# Finding a target longitudinal speed of sound among crystals of space group F-43m that contain oxygen

Among 14 crystals of space group F-43m that contain oxygen, I searched for a longitudinal speed of sound of 5.386 km/s within 0.100 km/s, running MACE-MPA-0 in MACE for one candidate at a time.

Each candidate already has a calculated mean nearest-neighbour distance from earlier work. These are the values:

```
candidate  mean nearest-neighbour distance (Å)
Al4GaCuO8                                1.912
ZnIn4CuO8                                2.098
ZnGa4CdO8                                2.027
Al4CdCuO8                                1.957
SiCO4                                    1.412
ZnCuRh4O8                                2.040
KBaNbSnO6                                2.209
HfGeO4                                   1.779
KBaZrNbO6                                2.224
HfSiO4                                   1.683
Mg4SiPbO8                                1.913
MgZnRh4O8                                2.043
MgGa4CdO8                                2.027
Zn8SeS6O                                 2.253
```

For crystals of space group F-43m that contain oxygen, previous results show a trend: larger mean nearest-neighbour distance, mostly lower longitudinal speed of sound. The choice of candidates follows it. The first run, for ZnGa4CdO8, gives 6.245 km/s. That is above target. Next is ZnIn4CuO8, with a larger mean nearest-neighbour distance of 2.098 Å. Result: 5.430 km/s. That is close enough to 5.386 km/s to be within the tolerance, so this crystal is the one sought.